## Search over biaxial strain in the (001) plane for the target volume per atom of WMoS4 (Pm)

This search looks for the biaxial strain in the (001) plane at which the volume per atom of WMoS4 (Pm) comes to 16.895 Å³, within 0.030 Å³, using GFN1-xTB in tblite. Only the settings -1, -0.5, 0, +0.5 and +1 % are available for runs.

The search begins at 0 %, with a result of 17.176 Å³.
The current result is too high, and stretching a crystal usually gives it more volume. The next run therefore uses -0.5 % and yields 17.036 Å³.
A straight line through the last two runs reaches the target at about -1.00 %. The nearest available setting is -1 %, which gives 16.896 Å³.
With the result inside the tolerance around the target of 16.895 Å³, the search finishes after three runs.

The runs described above appear below in the order in which they were carried out.

| strain (%) | volume per atom (Å³) |
|---|---|
| 0 | 17.176 |
| -0.5 | 17.036 |
| -1 | 16.896 |